### Share of Zn replaced by Mg and the lattice parameter a of Zn3HgTe2S2 (Cm)

The task is to find the share of Zn replaced by Mg at which the lattice parameter a of Zn3HgTe2S2 (Cm) reaches 4.1221 Å, within 0.0100 Å. MACE-MPA-0+D3(BJ) calculations in MACE 0.3.16 provide the answer. The setup permits calculations at 0, 16.7, 66.7, 83.3 and 100 % and at no other settings.

We start at 100 % and obtain 4.2816 Å. The search opens at the extreme end of the range, and the result there is too high. That leaves settings on one side only. We run 83.3 % next and obtain 4.2535 Å. From the last two runs, a linear estimate gives about 5 %. The closest setting is 0 %, and it gives 4.0910 Å. The linear estimate from the last two runs puts the target near 16 %. We run the closest setting, 16.7 %, and get 4.1156 Å. This lies within the tolerance around the target of 4.1221 Å, so the search stops after four runs.